The task is to find the pressure that brings the volume per atom of BiSbTe3 (Cc) to 33.8 Å³ within 0.1 Å³. I use PBE in VASP for each run. For the calculations, I am limited to 0, 0.5, 1 and 1.5 GPa.

Starting at 0 GPa, I get 35.7 Å³. 1 GPa is the next setting I try, because the value is too high and pressure lowers the volume per atom. It yields 33.9 Å³. The result lies within the tolerance, and I end the search.